The task is to pick out, from 10 crystals of two elements, one that has a longitudinal speed of sound of 10.2 km/s within 0.2 km/s. We calculate the longitudinal speed of sound for a single candidate at a time with PBEsol, run in the unnamed plane-wave code.

Before calculating anything, we collect the known mean atomic mass of every candidate in a table.

```
candidate   structure  mean atomic mass (u)
ScIn3      Cu3Au type                    97
Ge3C            P-3m1                    57
ZrN         NiAs type                    53
BiSb7             R3m                   133
In3Ir2          P-3m1                   146
WGe2           I4/mmm                   110
TiB          I4_1/amd                    29
V3Cu            Pm-3n                    54
SrCd        CsCl type                   100
Ni2W             Cmcm                   100
```

For crystals of two elements, earlier results suggest that a higher mean atomic mass usually goes together with a lower longitudinal speed of sound. This gives us a useful hint about which candidate to try next. The first candidate is V3Cu, and the calculation gives a longitudinal speed of sound of 6.6 km/s. That falls short of the target, so we move to a lower mean atomic mass and calculate TiB (29 u). The result is 10.2 km/s. With this result we have found the crystal we were after, and no further calculations are needed. In total, the search for 10.2 km/s took two runs.